# Crystals that contain sulfur: selection by volume per atom

Among 9 crystals that contain sulfur, a crystal is sought whose volume per atom equals 19.0 Å³, within 0.3 Å³. Each candidate is calculated in turn with r2SCAN in the unnamed plane-wave code.

The mean atomic mass is already known for every candidate and is listed below.

\begin{tabular}{lrr}
\hline
candidate & structure & mean atomic mass (u) \\
\hline
AlAuS2 & I-42d & 72.0 \\
Ta2S5 & C2/c & 74.6 \\
TiZnCu2S4 & I-4 & 46.1 \\
Zr2SbAs3S12 & Pm & 50.8 \\
Zn2SeS & Cm & 60.4 \\
Zn2SO & Pmc2\_1 & 44.7 \\
Cd3HgS4 & P3m1 & 83.3 \\
CdHgSeS & Pmm2 & 106.0 \\
ScGa2InS6 & Imm2 & 49.2 \\
\hline
\end{tabular}

Among crystals that contain sulfur, a higher mean atomic mass has mostly gone with a larger volume per atom in earlier results. The choice of candidate follows this.

The first candidate is Zn2SeS, with a calculated volume per atom of 21.1 Å³.

A lower mean atomic mass is needed after this high result, and Zr2SbAs3S12, at 50.8 u, is calculated next, giving 29.2 Å³.

The result for Zr2SbAs3S12 moved away from the target, against the rule of thumb, so the mean atomic mass is not all that determines the outcome. The search continues. Since the result exceeds the target, the next candidate is Zn2SO, with a lower mean atomic mass of 44.7 u. Its result is 15.3 Å³.

Joining the last two results by a straight line gives a mean atomic mass of roughly 46.3 u for the target. With a mean atomic mass of 46.1 u, TiZnCu2S4 is the closest of those left, and its result is 18.8 Å³.

That crystal meets the target of 19.0 Å³, and the search stops here.